Finding the pressure that gives KYMgN2 (P-4m2) the wanted band gap

I want to know at which pressure the band gap of KYMgN2 (P-4m2) comes to 1.261 eV, within 0.010 eV. To find out, I run TPSS calculations in VASP. The settings at which I am able to carry out runs are 0, 1, 2, 3 and 4 GPa.

My first run is at 0 GPa. The result is 1.111 eV. My first run used a setting at the end of the range, and its value came out too low. Only settings on one side remain, so I try 2 GPa next, which gives 1.262 eV. With this I have reached 1.261 eV within the tolerance, after two runs in all. If I interpolate between the runs, the value of exactly 1.261 eV lies at about 1.99 GPa.